# The maximum gap near the Fermi level of sulfur-doped crystals that contain arsenic and selection of a candidate with the target value

For a set of 10 sulfur-doped crystals that contain arsenic, a candidate with a maximum gap near the Fermi level of 0.230 eV, within 0.050 eV, was sought. The calculations were performed with VASP 6.6.1 and PBE, one candidate at a time.

Values of the distance to the site's neighbours are available from earlier calculations for all candidates and are collected in the following table.

| candidate | crystal structure | defect | mean distance to neighbours (Å) |
|---|---|---|---|
| Tl3AsSe3 | R3m | S-doped, cell of 28 atoms | 2.26 |
| Al2AsP | R3m | S-doped, cell of 28 atoms | 2.45 |
| Al3InAs3P | R3m | S-doped, cell of 48 atoms | 2.49 |
| Al5Sb2As2P | Cm | S-doped, cell of 30 atoms | 2.50 |
| Al2Ga3As2P3 | Cm | S-doped, cell of 30 atoms | 2.47 |
| Ga2AsP | P3m1 | S-doped, cell of 36 atoms | 2.51 |
| As2Se3 | – | S-doped, sheet, cell of 30 atoms | 2.49 |
| AlInAsP | P3m1 | S-doped, cell of 36 atoms | 2.57 |
| Al5SbAs4 | R3m | S-doped, cell of 30 atoms | 2.50 |
| Ga3In3As2P4 | P3m1 | S-doped, cell of 36 atoms | 2.63 |

Candidates were selected with the help of earlier results for sulfur-doped crystals that contain arsenic, which show that a larger distance to the site's neighbours mostly coincides with a smaller maximum gap near the Fermi level. The calculation for S-doped AlInAsP, chosen as the first candidate, yielded 0.598 eV. This result is too high, so a crystal with a larger distance to the site's neighbours was chosen next: S-doped Ga3In3As2P4, whose distance to the site's neighbours is 2.63 Å. It gave 0.227 eV. This crystal is therefore the one that was sought, and the search was ended.